### Biaxial strain in the (001) plane as a handle on the band gap of Mo4Se3S5 (Pm)

The question is at which biaxial strain in the (001) plane the band gap of Mo4Se3S5 (Pm) reaches 0.750 eV, within 0.007 eV. I answered it with PBEsol calculations in GPAW 26.7.0. For the geometries, I used structures that had already been relaxed with PBE+D3(BJ), a different method. The calculations can only be done at -2.4, -1.6, -0.8 and 0 %. Any answer has to come from that set.

The first run, at 0 %, gives 0.682 eV. That first value was too low, and because it came from the setting at the edge of the range, there's just one direction left to try. -1.6 % came next and gave 0.733 eV. A straight line through the last two runs hits the target at about -2.13 %. The nearest setting available is -2.4 %, which gives 0.766 eV. No setting hits the target here. -2.4 % and -1.6 % are neighbours, and 0.750 eV lies between their results, but neither lands within the tolerance. The closest is -2.4 %, with 0.766 eV. A straight line between the two results reaches 0.750 eV at about -2.01 %.